This section searches 10 crystals that contain aluminium for one with a mean nearest-neighbour distance of 2.0760 Å, to within 0.0300 Å. Candidates are calculated one at a time with PET-OMat-S in UPET. The following table gives the mean atomic mass of each candidate, which is known beforehand.

| candidate | mean atomic mass (u) |
|---|---|
| Al3InNi4 (Im-3m) | 54 |
| AlIn2Sb3 (I-4m2) | 104 |
| Li2Al2SeS3 (C2) | 30 |
| Al8Co3 (C2/m) | 36 |
| Al3CuPt (I4mm) | 68 |
| NbAlO4 (C2/m) | 31 |
| YSc2AlIn2N6 (Cm) | 43 |
| Y3AlN4 (P3m1) | 44 |
| Al2InB5N8 (I-4m2) | 21 |
| ZnAl4As4Se (R3m) | 55 |

Among crystals that contain aluminium, earlier results show that those with a higher mean atomic mass mostly also have a larger mean nearest-neighbour distance. This trend guided the choice of candidates.

The first candidate is Y3AlN4, and its mean nearest-neighbour distance comes out as 2.1303 Å.

As this is above the target, the next candidate is YSc2AlIn2N6, whose mean atomic mass of 43 u is lower. Its calculation yields 2.0621 Å.

The result agrees with the target of 2.0760 Å within the tolerance, and the search among the crystals ends here.